## A target band gap among crystals that contain tellurium

Calculations with G0W0@PBEsol, run in VASP, are used here to find which of 12 crystals that contain tellurium has a band gap of 0.80 eV, within a tolerance of 0.04 eV, testing one candidate at a time. These calculations start from structures that had already been relaxed, using r2SCAN+rVV10 rather than the method applied here. The following table shows the mean atomic mass of each candidate, a property available before the search begins.

```
candidate          mean atomic mass (u)
Te2C (Pa-3)                       89.07
Ge4TeSe3 (P2_1/m)                 81.88
Ge2Bi2Te5 (P-3m1)                133.47
ScGe2BiTe5 (P3m1)                115.24
SnPbTe2 (Amm2)                   145.28
AlGeTe3 (P-31m)                   96.48
GeSnTeSe (Pm)                     99.48
Te2C (Pbcn)                       89.07
Sn2TeSe (Pmn2_1)                 111.00
InGeTe3 (P-31m)                  114.05
Pb2TeSe (Pmn2_1)                 155.24
W2TeSe3 (P3m1)                   122.03
```

Previous results for crystals that contain tellurium point to a pattern. Those with a higher mean atomic mass tend to have a smaller band gap, and this pattern steers the search.

We start with Te2C (Pbcn). Its band gap is 1.63 eV. This is too high, so the next candidate should have a higher mean atomic mass: W2TeSe3, with 122.03 u. It gives 1.19 eV. Following a straight line through the latest pair of results gives a mean atomic mass of about 151.24 u. At 155.24 u, Pb2TeSe is the closest candidate left, and it gives 0.84 eV. The target of 0.80 eV has now been reached closely enough, and this crystal ends the search after three runs.